The aim is to find the pressure at which Hf2TiO6 (P-3m1) has a density of 9.56 g/cm³, to within 0.04 g/cm³. The runs use CHGNet 0.3.0 in the chgnet package. The choice is limited to 0, 5, 10, 15 and 20 GPa. Settings in between can't be run.

The first run, at 0 GPa, gives 8.85 g/cm³. So far the result is too low. We know that pressure raises the density. That points to 5 GPa, which gives 9.04 g/cm³. A straight line through the last two runs reaches the target at about 18.7 GPa. The nearest available setting is 20 GPa, which gives 9.58 g/cm³. That is within the tolerance, so the search stops here.